The aim of this series is to determine at which share of Zn replaced by Hg the maximum zone-centre vibration frequency of ZnTe (zinc blende) reaches 128.77 cm⁻¹, within 3.00 cm⁻¹. Calculations with PET-OMAD-S in UPET are used to answer this. The available settings are limited to 0, 25, 50, 75 and 100 %, and calculations at intermediate values are not possible.

The initial run was made at 25 % and produced 179.45 cm⁻¹.

This value is too high, and a single run does not show in which direction to proceed. A second run was therefore made at 75 %, giving 164.46 cm⁻¹.

The last step went in the right direction but not far enough, so the next run was made further on, at 100 %. It gave 130.73 cm⁻¹.

The result is within the tolerance, so no further runs are required.

All of the runs discussed in this section are collected below in chronological order.

| share replaced (%) | max. vibration at Γ (cm⁻¹) |
|---|---|
| 25 | 179.45 |
| 75 | 164.46 |
| 100 | 130.73 |